For HfSiO4 (I4_1/amd), the biaxial strain in the (001) plane is sought that yields a density of 6.898 g/cm³, with a tolerance of 0.010 g/cm³. Answers are obtained from MACE-MPA-0 calculations carried out with MACE. Runs could be performed exclusively at -1, -0.5, 0, +0.5 and +1 %, and no intermediate settings were considered.

We begin at 0 %, which gives 6.806 g/cm³. The value obtained so far is too low. Since stretching a crystal usually lowers its density, the next run used −0.5 %, which gave 6.854 g/cm³. A straight line through the last two runs reaches the target at approximately −0.96 %. The nearest available setting, −1 %, gives 6.902 g/cm³. The result agrees with the target of 6.898 g/cm³ within the tolerance, which concludes the search.